## Screening crystals that contain zinc for a target band gap

I looked for a band gap of 4.489 eV, within 0.100 eV, among 13 crystals that contain zinc. Each candidate was calculated in turn, using PBE0@PBE in GPAW. I didn't relax the structures with the method used here. They had been relaxed with PBE beforehand.

For guidance I used the mean atomic mass, which is known for all of them:

\begin{tabular}{lrr}
\hline
candidate & structure & mean atomic mass (u) \\
\hline
HfZn2SiO6 & R3 & 43 \\
ZnAl2O4 & spinel & 26 \\
Zn2GeSnO6 & R3 & 42 \\
Li2ZnGe2O6 & P2 & 29 \\
ZnSeO4 & Cmcm & 35 \\
MgZn5S6 & Cm & 45 \\
ZnBeCd2Se4 & Pm & 77 \\
ZnCd2Te2S & Cm & 96 \\
MgZnCd2O4 & Pm & 47 \\
Zn2SO & P-4m2 & 45 \\
Zn3Ga2GeO8 & Cm & 38 \\
ZnHgPb6Se8 & P2/m & 134 \\
Zn3Al2GaIn3O12 & Cm & 41 \\
\hline
\end{tabular}

Among crystals that contain zinc, a higher mean atomic mass mostly goes with a smaller band gap. That guides the choice here.

1. Zn2GeSnO6 came first, with a result of 4.027 eV.
2. The value was too low, so the next candidate needed a lower mean atomic mass. ZnSeO4 has 35 u. Its result was 4.528 eV.

This one fits, so I stopped here.